Question for this entry: at which biaxial strain in the (001) plane does the density of Cd2Rh (P4/mmm) come to 8.812 g/cm³ (within 0.010 g/cm³)? I answer it with PBEsol runs in VASP. I can only run the calculations at -0.8, 0, +0.8 and +1.6 %.

First setting tried: 0 %. Result: 8.897 g/cm³.

The current value is too high, and stretching a crystal usually lowers its density. That points me to +0.8 %, which came out at 8.816 g/cm³. That matches 8.812 g/cm³ within tolerance. Done.